## Setting the in-plane stress of Si5GeN8 (Pm) by adjusting the biaxial strain in the (001) plane

Problem: find the biaxial strain in the (001) plane for which the in-plane stress of Si5GeN8 (Pm) is −14.841 GPa, within 1.000 GPa. Method: calculations with PET-MAD-S 1.6, carried out in UPET. The available settings are -3, -1.5, +1.5 and +3 %, and no other values can be run.

We start at +3 %. The result is 12.132 GPa.

The value so far is too high. Since more stretching needs more tensile stress, the next setting to try is +1.5 %, which gives 6.204 GPa.

From a straight line through the two latest points, the target should be near −3.8 %. At −3 %, the nearest possible setting, we get −14.563 GPa.

No more runs are needed, since this result is within the tolerance of the target.